Finding the share of C replaced by Ge that gives SiC (zinc blende) a chosen mean nearest-neighbour distance

I looked for the share of C replaced by Ge at which the mean nearest-neighbour distance of SiC (zinc blende) reaches 1.8955 Å, within 0.0300 Å, by calculating it with PBE in VASP 6.6.1. Only 0, 25, 50, 75 and 100 % can be used as settings.

A first run at 25 % results in 2.0050 Å.

The value is too high. Since one run alone does not indicate the direction, I tried 0 % next and obtained 1.8963 Å. The value is within the tolerance, so the search was complete after two runs.